# Hunting through crystals of space group Pbam that contain oxygen for a target density

The task: find among 9 crystals of space group Pbam that contain oxygen one whose density is 6.441 g/cm³, within 0.100 g/cm³. I worked through the candidates one at a time with r2SCAN in VASP 6.6.1.

Here is the mean atomic mass of each candidate, known in advance:

```
candidate  mean atomic mass (u)
Ca2GeO4                      31
V2O5                         26
PbZrO3                       69
Sr2PbO4                      64
Cd2PbO4                      71
Ba2PbO4                      78
Cd2SnO4                      58
Ta2O5                        63
Ca2SnO4                      38
```

For crystals of space group Pbam that contain oxygen, earlier results show a clear tendency: a higher mean atomic mass mostly comes with a higher density. I let this guide the choice.

1. First up is Ta2O5, with a density of 6.064 g/cm³.
2. Since the value is too low, I chose PbZrO3, with a mean atomic mass of 69 u, which is higher. The result is 7.997 g/cm³.
3. Fitting a straight line to the last two results suggests a mean atomic mass of about 64 u. The nearest remaining candidate, Sr2PbO4 with 64 u, gives 6.715 g/cm³.

After three runs, the search ends without a match. Going by the results so far and the rule I used to steer the search, the crystal I was after should have a mean atomic mass between 63 u and 64 u. Yet none of the candidates I had not tried falls in that range. The closest I came was Sr2PbO4, at 6.715 g/cm³.